The task is to pick, from 9 crystals of space group R3m, a crystal whose minimum direct gap is 1.207 eV, give or take 0.060 eV. Each candidate is calculated in turn with PBEsol, using VASP 6.6.1.

Before we begin, it helps to look at the volume per atom of each candidate. The values come from earlier calculations and are shown below.

```
candidate     volume per atom (Å³)
HgPb3Se4                    35.182
Zn2Be3Cd2Se7                21.509
Ga3In4AsP6                  23.470
K3Li3AsP                    26.840
Zn4PbTe4Se                  29.543
Cs3Rb5O4                    32.366
ZnAlPS                      19.832
BaSrHf2O6                   14.006
Al2Ga5As5P2                 21.991
```

Earlier results for crystals of space group R3m show that those with a larger volume per atom mostly have a smaller minimum direct gap. We can use this to guide our choice among the candidates.

To begin, we calculate HgPb3Se4 and obtain a minimum direct gap of 0.634 eV. Too low. So the next pick has a smaller volume per atom. Zn4PbTe4Se, with 29.543 Å³, gives 0.619 eV. Against our expectation, Zn4PbTe4Se lands further from the target. This reminds us that the volume per atom is not the whole story. We carry on with the search. Since the value is too low, a crystal with a smaller volume per atom is chosen next. This is K3Li3AsP, with 26.840 Å³, and it gives 1.224 eV. This falls within the tolerance, so the search is complete after three runs, and this crystal is our answer.